Search among crystals that contain lithium for a target maximum zone-centre phonon frequency without LO shift

From a set of 12 crystals that contain lithium, a crystal with a maximum zone-centre phonon frequency without LO shift of 692.6 cm⁻¹, allowing a deviation of 20.0 cm⁻¹, is to be found. Each candidate is calculated individually in SIESTA 5.4.2 at the WC level.

Below, each candidate is listed with its mean nearest-neighbour distance from earlier calculations.

```
candidate           mean nearest-neighbour distance (Å)
CsLi3S2 (P-3m1)                                    2.50
LiAl2Pd (Heusler)                                  2.63
LiHgSnSb2 (P-4m2)                                  2.90
Rb2LiLuCl6 (R-3m)                                  2.74
LiNbO2 (P6_3/mmc)                                  2.12
Cs2LiInCl6 (Fm-3m)                                 2.77
LiInO (P4/mmm)                                     2.16
CaLiGa (P-6m2)                                     2.91
LiAl (Fd-3m)                                       2.75
LiAlO2 (R-3m)                                      1.97
LiPSe2 (P4/mmm)                                    2.59
Li2PbO2 (C2/c)                                     1.93
```

The choice of candidates is guided by earlier results for crystals that contain lithium, in which a larger mean nearest-neighbour distance mostly goes with a lower maximum zone-centre phonon frequency without LO shift.

The search starts with LiAl2Pd, which gives 448.5 cm⁻¹.

The last result falls short of the target. A candidate with a smaller mean nearest-neighbour distance is therefore calculated: LiInO (2.16 Å), which yields 382.0 cm⁻¹.

The result for LiInO moved away from the target, contrary to the rule of thumb, which shows that the mean nearest-neighbour distance is not the only factor. The search is continued. A smaller mean nearest-neighbour distance is sought in the next candidate because the last result lies below the target. This leads to LiAlO2, with 1.97 Å, which gives 723.7 cm⁻¹.

The last result exceeds the target. A candidate with a larger mean nearest-neighbour distance is therefore calculated: LiNbO2 (2.12 Å), which yields 703.0 cm⁻¹.

The search ends here, since this crystal reaches the target of 692.6 cm⁻¹ within the tolerance after four runs.